### Tuning the band gap of Be3Cd3Se5S (P3m1) by biaxial strain in the (0001) plane

The question is at which biaxial strain in the (0001) plane the band gap of Be3Cd3Se5S (P3m1) reaches 0.6 eV, within 0.1 eV. I answer it with PBE calculations in VASP 6.6.1. I can run the calculations only at the following settings: -4.5, -3, -1.5 and 0 %.

I start at 0 %. The result is 0.9 eV. -3 % is my second choice: the first run sat at one end of the available settings and returned a value that was too high, so the remaining options all lie on one side. The run with -3 % gives 0.6 eV. With this the target is met, and I close the search after two runs.